At which biaxial strain in its plane does the electron affinity of Sb2SeSI2 (single layer) reach 4.355 eV, within 0.009 eV? Calculations with PBE+D3(BJ) in Quantum ESPRESSO can answer this. Runs were possible at a fixed set of settings only. These were -3, -1.5, 0, +1.5 and +3 %.

We start at -1.5 %. The result is 4.318 eV. The result is below the target. We need a second point to learn the direction. At +1.5 %, we get 4.394 eV. A linear estimate puts the target at roughly 0.0 %. We try 0 %, the nearest setting, and get 4.351 eV. That meets the target of 4.355 eV, so the search is over.